Among 10 crystals that contain selenium, we want one with a minimum direct gap of 1.1 eV, give or take 0.1 eV. The calculations use revTPSS in VASP 6.6.1 and treat one candidate per run. Before these calculations, the structures had been relaxed with PBE. We already have the mean atomic mass for all candidates, as listed here.

| candidate | structure | mean atomic mass (u) |
|---|---|---|
| MgZn4Se2S3 | R3m | 54.0 |
| ZrTiSe4 | P2_1/m | 75.8 |
| Rb4SeS4 | P-43m | 61.0 |
| Zn2TeSe | P-4m2 | 84.3 |
| Li4SeS | R-3m | 23.1 |
| CdPbTeSe | R3m | 131.5 |
| SnPb4Se3S2 | R-3m | 124.9 |
| RbK3SeO4 | R3m | 38.4 |
| Mg2Zn3Se2S3 | R3m | 49.9 |
| Sn4SeS7 | R3m | 64.9 |

Earlier results for crystals that contain selenium show that those with a higher mean atomic mass mostly have a smaller minimum direct gap. This guides which candidate to try next.

1. Our first calculation, for SnPb4Se3S2, gives a minimum direct gap of 0.3 eV.
2. Since the value is too low, we pick Zn2TeSe, whose mean atomic mass is lower at 84.3 u. The calculation gives 1.0 eV.

That settles it after two runs: this crystal is the one we were looking for.